The task is to determine the pressure at which the density of ThLi2N2 (P-3) reaches 7.3 g/cm³, within 0.1 g/cm³. This is addressed by calculations with PBEsol in the unnamed plane-wave code. Only the following settings can be evaluated: 0, 3, 6 and 9 GPa.

A first calculation at 9 GPa yields 7.6 g/cm³. With the result too high, the next setting is chosen on the side indicated by physics: pressure raises the density. The run at 6 GPa returns 7.5 g/cm³. From a straight line through the previous two points, the target should be reached at roughly 0.0 GPa. The next run, at 0 GPa, gives 7.1 g/cm³. Drawing a straight line through the two most recent results gives an estimate of about 3.0 GPa. At 3 GPa, the nearest setting available, the value is 7.3 g/cm³. This is within the tolerance of the target, and the search ends.

For reference, the complete set of runs is tabulated below in the sequence in which they were carried out.

| pressure (GPa) | density (g/cm³) |
|---|---|
| 9 | 7.6 |
| 6 | 7.5 |
| 0 | 7.1 |
| 3 | 7.3 |